**Al2SeS (single layer): setting the band gap by means of the biaxial strain in its plane**

To determine the biaxial strain in its plane at which Al2SeS (single layer) attains a band gap of 2.02 eV, within 0.01 eV, a series of revPBE calculations was carried out in GPAW 26.7.0. Only the settings 0, +1, +2 and +3 % can be examined, as the runs are restricted to these values.

At 0 %, the initial run yields 2.07 eV. With the first run placed at one end of the range of settings and its result too high, the remaining candidates all lay on one side, and the following run, at +2 %, gave 1.97 eV.

From the last two runs, a linear estimate puts the target at roughly +1.0 %. The closest setting that can be used is +1 %, where the value is 2.02 eV. This is close enough to the target of 2.02 eV, and the search ended after three runs.